Which biaxial strain in the (110) plane gives TaRuPb2O6 (P4/mmm) a density of 10.093 g/cm³, within 0.020 g/cm³? Runs with r2SCAN in GPAW 26.7.0 are carried out until this is settled. Each run must use one of the following settings: -2, -1, 0, +1 and +2 %.

At 0 %, the calculation yields 10.191 g/cm³. The value obtained so far is too high. Since stretching a crystal usually lowers its density, the next run uses +2 %, which gives 9.978 g/cm³. The last two runs suggest, by a linear estimate, a setting of about +0.9 %. The closest one available is +1 %, and it yields 10.084 g/cm³. Since this is within the tolerance, the search is complete.